**Which crystal to pick among films that contain selenium for a target ionisation energy**

Using LDA in the unnamed code, the ionisation energy was calculated for one candidate at a time, to find which of 11 films that contain selenium reaches 5.6 eV, within 0.1 eV.

Earlier calculations give the following values of band gap for the candidates.

```json
[
  {"candidate": "Zn5Be15Se2S18(11-20)", "crystal structure": "–", "film": "9 Å, Se at the surface", "band gap (eV)": 2.32},
  {"candidate": "Bi2SeO2(100)", "crystal structure": "I4/mmm", "film": "7.7 Å", "band gap (eV)": 1.37},
  {"candidate": "ZnCdTeSe(11-20)", "crystal structure": "R3m", "film": "8.4 Å", "band gap (eV)": 1.44},
  {"candidate": "In4Se3(110)", "crystal structure": "Pnnm", "film": "9.3 Å", "band gap (eV)": 0.16},
  {"candidate": "Te5Se(100)", "crystal structure": "C2", "film": "17.6 Å", "band gap (eV)": 0.38},
  {"candidate": "Sc2SeS2(100)", "crystal structure": "I-4m2", "film": "3.8 Å", "band gap (eV)": 1.43},
  {"candidate": "ZnHg2Te2Se(010)", "crystal structure": "–", "film": "13 Å, Se at the surface", "band gap (eV)": 0.37},
  {"candidate": "ZnCd2Te2Se(010)", "crystal structure": "Imm2", "film": "8.7 Å", "band gap (eV)": 1.08},
  {"candidate": "ZnCdSe2(11-20)", "crystal structure": "P3m1", "film": "6.1 Å", "band gap (eV)": 1.88},
  {"candidate": "Cd2HgSeS2(010)", "crystal structure": "Cm", "film": "6.2 Å", "band gap (eV)": 1.26},
  {"candidate": "Y4Te4SeS(100)", "crystal structure": "Imm2", "film": "8.9 Å", "band gap (eV)": 0.47}
]
```

The choice is guided by earlier results for films that contain selenium. In these, crystals with a larger band gap mostly also have a higher ionisation energy.

The search begins with In4Se3(110), which gives 4.8 eV. The value falls short, which points to a crystal with a larger band gap. Next is ZnCd2Te2Se(010) (1.08 eV), giving 5.3 eV. Drawing a straight line through the two most recent results gives a band gap of roughly 1.63 eV. Among those left, ZnCdTeSe(11-20) (1.44 eV) is nearest, and its result is 5.6 eV. This crystal is the one we were looking for, so the search stops here.